The density of HfAl2SnO6 (P4/mmm) should reach 7.395 g/cm³, within 0.010 g/cm³. The pressure needed for this is found by PBE calculations in Quantum ESPRESSO 7.5. The available settings are limited to 0, 2, 4 and 6 GPa.

We start at 0 GPa and obtain 7.184 g/cm³. The value so far is too low. Since pressure raises the density, the next setting is 2 GPa, which gives 7.257 g/cm³.

The last two runs, joined by a straight line, point to about 5.8 GPa. The nearest setting, 6 GPa, gives 7.396 g/cm³. This is within tolerance of the target, 7.395 g/cm³, and the search ends after three runs.

Summary of all runs in order of execution:

| pressure (GPa) | density (g/cm³) |
|---|---|
| 0 | 7.184 |
| 2 | 7.257 |
| 6 | 7.396 |